### Picking from crystals of space group Amm2 by formation energy

I look for a formation energy of -3.1707 eV/atom, within 0.1000 eV/atom, among 12 crystals of space group Amm2. The calculations are done with PBEsol in the unnamed plane-wave code, one crystal at a time.

The table below lists the mean nearest-neighbour distance of every candidate, taken from earlier calculations.

\begin{tabular}{lr}
\hline
candidate & mean nearest-neighbour distance (Å) \\
\hline
AlIn3BiAs3 & 2.6197 \\
ZrTiAl4O10 & 1.8689 \\
MgTiGeO5 & 1.8820 \\
Al2Ga2SbP3 & 2.3990 \\
CaTiO3 & 1.9602 \\
Th2Al5Pt & 2.7794 \\
Ti3Nb3Si4 & 2.4981 \\
Ta2NbC3 & 2.2507 \\
TaWMo2N4 & 2.1660 \\
MnFe3CoNi3 & 2.4214 \\
Mg6AgSb & 2.9533 \\
ZrV3CN3 & 2.0232 \\
\hline
\end{tabular}

Earlier results for crystals of space group Amm2 show that those with a larger mean nearest-neighbour distance mostly have a higher formation energy. I use this to guide my choice. Starting with MnFe3CoNi3, I get 0.0744 eV/atom. The result is too high. The next candidate should have a smaller mean nearest-neighbour distance, so I take MgTiGeO5, with 1.8820 Å, and obtain -2.5036 eV/atom. Too high, then. I move to ZrTiAl4O10, whose mean nearest-neighbour distance is smaller at 1.8689 Å, and get -3.1202 eV/atom. That is within the tolerance, so this is the crystal I was looking for.